The task is to pick out, from 9 films that contain gold, one that has a work function of 4.267 eV within 0.030 eV. We calculate the work function for a single candidate at a time with PBE, run in the unnamed plane-wave code.

The mean nearest-neighbour distance of each candidate is already known from earlier calculations, and the table below lists it.

```
candidate        crystal structure                     film  mean nearest-neighbour distance (Å)
Cu5Au(001)                    P2/m                    6.4 Å                               2.5902
CuAu5Sn6(10-10)              P-3m1                   11.4 Å                               2.7692
BaAu2PbO4(010)                C2/m                    5.7 Å                               2.0779
CuAuPtRu(110)                 Pmm2                    9.0 Å                               2.5907
Al3TlAu4(100)                    –  13 Å, Tl at the surface                               2.6386
CdAu3Sn2(10-10)                  –  12 Å, Cd at the surface                               2.8226
Ga2InAu2(0001)            P6_3/mmc                   13.2 Å                               2.6605
AuPtSn2(11-20)               P-3m1                    8.6 Å                               2.7291
InAu2Sb(100)                P2_1/m                   11.2 Å                               2.8200
```

Earlier work on films that contain gold shows a trend that helps here, since a larger mean nearest-neighbour distance tends to come with a smaller work function. Following this trend, we can pick the next candidate more sensibly.

For Cu5Au(001), the first candidate, the result is 4.799 eV. The result is too high. Following our rule, we turn to CdAu3Sn2(10-10), which has a larger mean nearest-neighbour distance of 2.8226 Å, and obtain 4.004 eV. From a linear estimate based on the last two results, the target lies at a mean nearest-neighbour distance of about 2.7457 Å. Among those left, AuPtSn2(11-20) is nearest (2.7291 Å) and gives 4.481 eV. A linear estimate from the last two results gives a mean nearest-neighbour distance of about 2.7710 Å. The closest remaining candidate is CuAu5Sn6(10-10), at 2.7692 Å. The result is 4.265 eV. That is close enough to 4.267 eV, which makes this crystal the one we wanted. We needed four runs to find it.